**Search over strain along [110] under uniaxial stress for a wanted volume per atom of TiO2 (P4_2/mnm)**

Calculations with MACE-MPA-0 in MACE determine the strain along [110] under uniaxial stress that brings the volume per atom of TiO2 (P4_2/mnm) to 10.82 Å³ within 0.02 Å³. Of all settings, only 0, +1.5, +3 and +4.5 % can be used for runs.

Run 1 at 0 %: 10.68 Å³.
Current value: too low. Because stretching a crystal usually gives it more volume, the search moves to +3 % and obtains 10.94 Å³.
A straight line through the last two runs reaches the target at about +1.6 %. The nearest available setting, +1.5 %, gives 10.81 Å³.
That matches 10.82 Å³ within tolerance, and the search stops here, after three runs.